Finding the biaxial strain in the (001) plane that gives Mn3CoNi4 (Cmmm) the wanted volume per atom

The task here is to find the biaxial strain in the (001) plane at which Mn3CoNi4 (Cmmm) has a volume per atom of 11.738 Å³, allowing 0.020 Å³ either way. The calculations use PBE in VASP 6.6.1. The settings at which I am able to carry out runs are -1.6, -0.8, 0, +0.8 and +1.6 %.

I begin at 0 %, which gives 11.937 Å³. My result is too high at this point. Since stretching a crystal usually gives it more volume, the next setting should be -1.6 %. It gives 11.733 Å³. That is close enough to the target of 11.738 Å³, and I stop after two runs.